One at a time, candidates from 8 crystals of space group P-3m1 are calculated with PET-OMat-S in UPET 0.3.1, until one shows an elastic constant C13 of 36.94 GPa within 5.00 GPa. The candidates and their mean nearest-neighbour distance, as found in earlier calculations, are as follows.

| candidate | mean nearest-neighbour distance (Å) |
|---|---|
| Cs2BaHfS4 | 2.99 |
| CoNi3Si2 | 2.33 |
| YNbBe2Si2 | 2.38 |
| ZrNbC2 | 2.29 |
| Ni2RuSi6 | 2.37 |
| KEuPt2As2 | 2.77 |
| WMo3N4 | 2.17 |
| SrTi2Si2 | 2.71 |

In earlier results for crystals of space group P-3m1, mean nearest-neighbour distance and elastic constant C13 have mostly moved in opposite directions, a larger mean nearest-neighbour distance going with a lower elastic constant C13. This helps decide which candidate to try.

1. The calculation for Ni2RuSi6, the first candidate, gives 126.11 GPa.
2. To bring the value down, a crystal with a larger mean nearest-neighbour distance is chosen: SrTi2Si2, at 2.71 Å. It gives 39.13 GPa.

With this result the target is met, and the search among the crystals is complete.